### Setting the mean nearest-neighbour distance of RbYCr2O6 (P4/mmm) by adjusting the strain along [100] under uniaxial stress

Using MACE-MPA-0 in MACE, we look for the strain along [100] under uniaxial stress that brings the mean nearest-neighbour distance of RbYCr2O6 (P4/mmm) to 2.0860 Å, within 0.0006 Å. Any answer must be taken from the settings that can actually be run, which are -3.6, -2.4, -1.2 and 0 %.

A first calculation at -2.4 % yields 2.0774 Å. The value so far is too low. Since stretching a crystal usually moves its atoms apart, the next run moves to -1.2 %, which gives 2.0840 Å. That was a move in the right direction, though not far enough, so we go on to 0 %, which gives 2.0871 Å. No setting meets the tolerance. The target of 2.0860 Å lies between the results for -1.2 % and 0 %, which are neighbours among the available settings, but neither is close enough. The nearer of the two is 0 %, at 2.0871 Å. A straight line between the two results reaches the target at about -0.4 %.

The table below lists every run described above, in the order they were carried out.

| strain (%) | mean nearest-neighbour distance (Å) |
|---|---|
| -2.4 | 2.0774 |
| -1.2 | 2.0840 |
| 0 | 2.0871 |